A search among crystals that contain bismuth for a given elastic constant C11

This search covers 9 crystals that contain bismuth. We seek an elastic constant C11 of 73.65 GPa within 10.00 GPa. Each candidate is calculated in turn with PBE in GPAW. For each candidate, the formation energy is known from earlier calculations. The values are as follows.

```
candidate             formation energy (eV/atom)
K2Ca2BiAs (P4mm)                           -0.77
BaAuBi (P6_3/mmc)                          -0.82
Sc2AlBiO6 (R-3)                            -2.65
GaBi (zinc blende)                         -0.01
BaAgBi (P6_3/mmc)                          -0.68
Li3Bi (P6_3/mmc)                           -0.54
K2NbBiO6 (Fm-3m)                           -1.81
YRuBi (half-Heusler)                       -0.28
K6BiAs (P4/mmm)                            -0.32
```

The choice follows a trend from earlier results for crystals that contain bismuth: where the formation energy is higher, the elastic constant C11 is mostly lower. The search begins with BaAuBi, which gives 88.22 GPa. This is too high, so a crystal with a higher formation energy is next: BaAgBi, with -0.68 eV/atom. It gives 79.50 GPa. The tolerance is met. The search is complete after two runs.